The question is which of these 9 crystals of space group Amm2 that contain phosphorus has a volume per atom of 24.04 Å³, within 0.20 Å³. The volume per atom is calculated with PET-MAD-S 1.6 in UPET, one candidate at a time. For each candidate the mean atomic mass is already available, as listed here.

| candidate | mean atomic mass (u) |
|---|---|
| Al3In3Sb2AsP3 | 69.73 |
| AlIn3P4 | 61.92 |
| Mg5ZnBiAsP2 | 53.28 |
| Ga4SbAs2P | 72.68 |
| AlB3SbP3 | 34.26 |
| Al12SbAsP10 | 34.59 |
| Ga3InAs3P | 72.47 |
| K5PS4Cl2 | 35.47 |
| Al4AsP3 | 34.47 |

The choice follows a trend seen in earlier results for crystals of space group Amm2 that contain phosphorus: those with a higher mean atomic mass mostly have a larger volume per atom as well.

1. The first candidate is Al12SbAsP10, with a volume per atom of 21.36 Å³.
2. The result is below the target, so I moved to a crystal with a higher mean atomic mass, namely Mg5ZnBiAsP2 at 53.28 u. It gives 24.04 Å³.

That result is within the tolerance of the target, so this is the crystal the search was after.